### Search over biaxial strain in the (001) plane for a target minimum direct gap of Ti2BrN2Cl (Pmm2)

Calculations (PBE+D3(BJ), GPAW) are used to find at which biaxial strain in the (001) plane the minimum direct gap of Ti2BrN2Cl (Pmm2) equals 0.643 eV, to within 0.007 eV. Calculations can be carried out at -1.5, -0.75, 0, +0.75 and +1.5 % and at no other settings.

At -1.5 %, 0.680 eV is obtained.

The first run was made at an end of the available range and gave a value that was too high, so only settings on one side remain. -0.75 % was run next and gave 0.641 eV. This falls within the tolerance, so no further settings were tried.